**Selecting from crystals that contain calcium on the basis of minimum direct gap**

To find which of 12 crystals that contain calcium reaches a minimum direct gap of 3.42 eV within 0.10 eV, calculations with r2SCAN in VASP 6.6.1 are made candidate by candidate.

The formation energy of each candidate is known from earlier calculations and is listed below.

```
candidate   structure  formation energy (eV/atom)
CsCaIBr2       P4/mmm                      −2.231
Ca2HgC3N6        C2/m                      −0.574
CaHfAl2O6       I-42m                      −3.393
SrCaZr2O6       I-42m                      −3.606
NaCaP           P-62m                      −0.968
CaTiO3           Cmcm                      −3.477
SrCaHfTiO6      F-43m                      −3.552
Ca3SeS2         P-6m2                      −2.331
Ca2MgSe3        P-3m1                      −2.012
CaAlSbO        P6_3mc                      −1.817
CaHf2PbO6        Amm2                      −3.260
Ba3CaNb2O9   P6_3/mmc                      −3.272
```

Among crystals that contain calcium, a higher formation energy has mostly gone with a smaller minimum direct gap in earlier results, and this guides the search. The search starts with CsCaIBr2, which gives 5.02 eV. That is too high, so a crystal with a higher formation energy comes next: Ca2HgC3N6, whose formation energy is −0.574 eV/atom. It gives 2.14 eV. By a linear estimate from the last two results, the target corresponds to a formation energy of about −1.310 eV/atom. The closest remaining candidate, NaCaP at −0.968 eV/atom, gives 1.75 eV. Contrary to the rule of thumb, NaCaP moved the result away from the target. The formation energy therefore does not decide everything, and the search continues. With the result below the target, Ca2MgSe3 is chosen for its lower formation energy of −2.012 eV/atom. It gives 3.47 eV. The crystal thus meets the target within the tolerance, and the search ended.